The band gap of crystals that contain selenium: locating a match

We search among 12 crystals that contain selenium for one with a band gap of 2.662 eV within 0.100 eV, computing one candidate after the other with HSE06@PBE in GPAW. We take the crystal structures from an earlier relaxation with PBE. We start from the known mean atomic mass of all candidates:

```
candidate   structure  mean atomic mass (u)
Pb2SeS           P4mm                 131.4
Mg2Zn2SeS3       Amm2                  44.3
Zn3TeSeS         P3m1                  72.5
MgZn2CdSe4      P-42m                  72.9
ZnCd5SeS5        P3m1                  72.2
ZnAlGaSe4         I-4                  68.3
Te5Se              P2                 119.5
Ba2SeI2          Ibam                 121.5
TeSe5              C2                  87.1
Ge2SnTe2Se       P3m1                  99.7
GaTlSe2          I222                 108.0
Li3PSe2S2        Fmm2                  34.2
```

For crystals that contain selenium, earlier results link a higher mean atomic mass mostly to a smaller band gap. We pick candidates with this in mind.

The search begins with Te5Se and obtains 0.698 eV.

Since the value is too low, we choose ZnAlGaSe4, with a lower mean atomic mass of 68.3 u, and obtain 2.699 eV.

That matches the target 2.662 eV within the tolerance, and the search stops at this crystal after two runs.